Which biaxial strain in the (0001) plane gives LuAlO3 (R3c) a density of 8.086 g/cm³, within 0.010 g/cm³? We answer this with PBEsol calculations in GPAW. Runs are available at -0.8, 0, +0.8 and +1.6 % and at no other setting, so the answer must be one of these.

At 0 %, our first run yields 8.208 g/cm³. The last value is too high, and stretching a crystal usually lowers its density. So we step to +0.8 %, where the calculation returns 8.133 g/cm³. We fit a straight line to the last two runs and read off about +1.30 %. The run at +1.6 %, nearest to that, gives 8.060 g/cm³. The search ends without a match. Between the neighbouring settings +0.8 % and +1.6 % the result crosses 8.086 g/cm³, yet both miss the tolerance. +1.6 % gives the nearest value, 8.060 g/cm³, and the crossing lies at about +1.32 % by linear interpolation.